Searching crystals that contain arsenic for a target band gap

Using VASP with HLE17, we go through 11 crystals that contain arsenic, one at a time, to find a band gap of 1.4 eV within 0.1 eV. We took structures that had already been relaxed with r2SCAN. We already have the mean atomic mass for all candidates, as listed below.

| candidate | structure | mean atomic mass (u) |
|---|---|---|
| AlInAsP | P3m1 | 61.92 |
| Al2GaAs2P | I-4m2 | 50.75 |
| BAs | zinc blende | 42.87 |
| MgAs2O6 | P-42_1m | 30.02 |
| B2AsP | Cm | 31.88 |
| AlInSbAs | P3m1 | 84.62 |
| Al3In2As4P | Imm2 | 64.12 |
| Ba3As2O8 | R-3m | 53.06 |
| GaIn3As4 | P3m1 | 89.23 |
| ZnBeSn2As4 | I-42m | 76.44 |
| Al2GaBiAs2 | I-4m2 | 80.42 |

Among crystals that contain arsenic, a higher mean atomic mass has mostly gone with a smaller band gap in earlier results, which helps us decide what to try.

The first candidate is AlInSbAs, with a band gap of 0.2 eV. Too low. We move to Al3In2As4P, whose mean atomic mass is lower at 64.12 u, and get 1.4 eV. This is close enough, so the search ends with this crystal after two runs.